### Crystals that contain aluminium and their volumes per atom: finding the one we needed

The search ran over 14 crystals that contain aluminium, looking for a volume per atom of 20.01 Å³ within 0.60 Å³. Candidates were calculated one after another with PBEsol in VASP. What we knew going in was the mean atomic mass of each candidate, shown below.

```
candidate             mean atomic mass (u)
YScAl2O6 (P2_1/c)                     28.4
Al7BSb4As4 (Pm)                       61.7
La3Al3N2O6 (Cm)                       44.4
TaAlO4 (P-4m2)                        45.3
AlCd (Fd-3m)                          69.7
Al6Sb2As3P (Cm)                       55.1
Al2B2PN3 (Amm2)                       18.6
Al5W (R32)                            53.1
AlGa5P6 (Pm)                          46.8
AlCuTeS (I2_12_12_1)                  62.5
Ca3LaTaAl3O12 (Amm2)                  35.7
AlIn5SbAs3P2 (Cm)                     84.1
LaEuAl6Ru4 (P6/mmm)                   71.4
Al2Ga2SbP3 (P3m1)                     51.0
```

For crystals that contain aluminium, earlier results suggested that when the mean atomic mass was higher, the volume per atom was mostly larger too. That steered the choice. We picked Al7BSb4As4 to start with, and it came out at 24.79 Å³. That was too high, so the next crystal had a lower mean atomic mass. It was AlGa5P6, with 46.8 u, and it gave 20.16 Å³. That matched the target of 20.01 Å³, and the search ended after two runs.